The task is to find, among 11 crystals of space group P-3m1, one whose minimum direct gap is 1.14 eV to within 0.10 eV. Each candidate is calculated separately with LAK in VASP. Before these calculations, the structures had been relaxed with r2SCAN.

We already know the mean atomic mass of each candidate. The values are these:

```
candidate  mean atomic mass (u)
Pb3SeS2                   127.4
Cd3SeS2                    80.1
Zr2TiO6                    36.3
LaYO3                      55.2
SrCd2Sb2                  111.2
Mg3Se2S                    43.8
K2SnF6                     34.5
ScGaBN3                    27.9
ScAu2BiO4                  89.0
SrMg2As2                   57.2
K3I2Cl                     67.8
```

The choice is guided by earlier results for crystals of space group P-3m1, in which a higher mean atomic mass mostly comes with a smaller minimum direct gap.

First, K2SnF6 is calculated. The result is 6.43 eV. Since the value is too high, we choose Pb3SeS2, whose mean atomic mass is higher, at 127.4 u. Its result is 1.06 eV. This crystal meets the target of 1.14 eV within the tolerance, so it is the one we wanted.